How the share of Pt replaced by Pd sets the longitudinal speed of sound of Pt (fcc)

We look for the share of Pt replaced by Pd that brings the longitudinal speed of sound of Pt (fcc) to 4.156 km/s, with a tolerance of 0.020 km/s. The calculations use PBE as implemented in SIESTA. Runs are only possible at the following settings: 0, 25, 50, 75 and 100 %.

Our first run is at 75 % and gives 4.207 km/s. The value is above the target. One run alone cannot tell us the direction, so we try 100 % next and obtain 4.304 km/s. The result went in the wrong direction. A run at 50 %, on the other side, gives 4.149 km/s. That is within the tolerance, so the search stops here.

For reference, every run described above is collected in the following table, in the order it was carried out.

| share replaced (%) | longitudinal speed of sound (km/s) |
|---|---|
| 75 | 4.207 |
| 100 | 4.304 |
| 50 | 4.149 |